We sought the biaxial strain in the (100) plane at which the density of CsRbFe4As4 (Cmmm) reached 6.021 g/cm³ to within 0.020 g/cm³, using PBE calculations in the unnamed plane-wave code. Only the settings -3.6, -2.4, -1.2 and 0 % were accessible to the calculations.

At 0 %, the first result was 5.720 g/cm³.

Because stretching a crystal usually lowers its density, and the value so far was too low, we moved to -1.2 %. It gave 5.822 g/cm³.

Following a straight line through the previous two runs to about -3.5 %, we ran at the nearest setting, -3.6 %, and obtained 6.030 g/cm³.

It was within the tolerance, so the search stopped there.